Matching a wanted maximum atomic spin moment within crystals of space group P-4m2

Among 9 crystals of space group P-4m2, we seek one whose maximum atomic spin moment equals 3.06 μB within 0.04 μB, evaluating the candidates one after another with revTPSS in VASP. All structures had previously been relaxed with PBE, a different method from the one used for the properties. Values of the density of states near the Fermi level from earlier calculations are available for all candidates and appear in the table that follows.

| candidate | DOS within 0.2 eV of the Fermi level (states/eV per atom) |
|---|---|
| Mn2Co3Pt3 | 1.210 |
| ZnCuO2 | 0.520 |
| MnCo4Ni3 | 0.944 |
| Fe2Co3Cu3 | 0.658 |
| Mn2Co3Pd3 | 0.907 |
| MnFeCo3Ni3 | 0.956 |
| Mn2Co3Ni3 | 1.273 |
| MnCoPd3Pt3 | 0.989 |
| Fe2Co3Au3 | 0.750 |

Since earlier results for crystals of space group P-4m2 show a higher density of states near the Fermi level mostly accompanying a larger maximum atomic spin moment, the search among them relied on this tendency.

1. We begin with MnCo4Ni3, which gives 3.12 μB.
2. Since the result lies above the target, we turn to a crystal with a lower density of states near the Fermi level, namely Mn2Co3Pd3 (0.907 states/eV per atom), which yields 3.84 μB.
3. Against the rule of thumb, the step to Mn2Co3Pd3 moved the result away from the target. The density of states near the Fermi level is therefore not all that matters, and we carry on. With the result too high, the search moves to Fe2Co3Cu3, whose density of states near the Fermi level of 0.658 states/eV per atom is lower, and obtains 2.77 μB.
4. Following a linear estimate of about 0.725 states/eV per atom for the density of states near the Fermi level, we choose Fe2Co3Au3, the closest remaining candidate at 0.750 states/eV per atom, and obtain 3.04 μB.

This crystal therefore meets the target of 3.06 μB, which completes the search after four runs.